Finding the biaxial strain in the (0001) plane that gives MgCdSn2O6 (R3) the wanted mean nearest-neighbour distance

At which biaxial strain in the (0001) plane does the mean nearest-neighbour distance of MgCdSn2O6 (R3) reach 2.0698 Å, within 0.0020 Å? We answered this with calculations using MACE-MPA-0 in MACE 0.3.16. The available runs are restricted to -2, -1, 0, +1 and +2 %, and intermediate settings were not computed.

Starting at 0 %, we obtain 2.0886 Å. It is known that stretching a crystal usually moves its atoms apart. As the value so far is too high, the search turned to −2 %, where the result was 2.0697 Å. This lies within the tolerance around the target of 2.0698 Å, so the search ends after two runs. To reach exactly 2.0698 Å, the interpolated setting would be about −1.99 %.